Our target is a minimum direct gap of 5.06 eV for Si5P6O25 (R-3), within 0.03 eV. We vary the biaxial strain in the (0001) plane and calculate each setting with PBEsol in GPAW. All structures here are relaxed beforehand with PBE. The answer has to come from a fixed set of settings, because runs are possible only at 0, +1.2, +2.4 and +3.6 %.

The first run, at 0 %, gives 5.57 eV. Our first choice is the setting at one end of the range, and the result is too high. Only one side is left to search. We continue with +2.4 %, which gives 5.28 eV. A linear estimate from the last two runs points to about +4.2 %. We run at +3.6 %, the closest setting we have, and get 5.07 eV. The result matches 5.06 eV within the tolerance, which ends the search.